### Finding the biaxial strain in the (100) plane that gives PbO2 (Pbcn) a target volume per atom

We look for the biaxial strain in the (100) plane that brings the volume per atom of PbO2 (Pbcn) to 13.58 Å³, allowing a deviation of 0.02 Å³. Each run uses PET-OMAD-S+D3(BJ) in UPET. We are restricted to runs at -1, 0, +1 and +2 %.

At 0 %, the first calculation gives 13.47 Å³. It is known that stretching a crystal usually gives it more volume. Since the value so far is too low, this points the search toward +2 %, and that setting gives 13.69 Å³. A straight line through the last two runs reaches the target at about +1.0 %. The nearest available setting is +1 %, which gives 13.58 Å³. This meets the target of 13.58 Å³ within the tolerance, and the search ends.